### Finding the share of Cu replaced by Pd that gives Cu3AsP (Pmm2) a chosen lattice parameter a

The aim is to find the share of Cu replaced by Pd that gives Cu3AsP (Pmm2) a lattice parameter a of 3.8470 Å, to within 0.0030 Å. Runs with PBEsol in GPAW settle the question. Runs are available only at the following settings: 0, 16.7, 66.7, 83.3 and 100 %.

The search starts at 16.7 %, which gives 3.7728 Å. Since the result lies below the target and one run says nothing about the trend, a second run is made at 66.7 %. It yields 3.8386 Å.

Going the same way a bit further, the run at 100 % gives 3.8563 Å. From a straight line through the two latest results, the target should be reached at roughly 83 %. At 83.3 %, the nearest setting available, the result is 3.8486 Å. That falls within the tolerance, which completes the search in four runs.